Calculations with r2SCAN-L in VASP 6.6.1 show at which share of Pt replaced by Pd the maximum atomic spin moment of CrPt3 (Cu3Au type) comes to 2.886 μB, within 0.004 μB. The geometries come from an earlier relaxation with PBEsol. Only the settings 0, 33.3, 50, 83.3 and 100 % are available for runs.

First, a run at 100 %. It gives 3.068 μB. The search started from an extreme setting. That run gave a value that was too high. All remaining settings therefore lie on one side. The next choice was 50 %, which gave 2.915 μB. The last two runs define a straight line. It meets the target near 41 %. The nearest setting we can use is 33.3 %, which gives 2.893 μB. The step helped but was too small. Going on to 0 % gives 2.884 μB. The value falls within the tolerance. The search took four runs in all. An interpolation between the runs gives about 7.4 % for exactly 2.886 μB.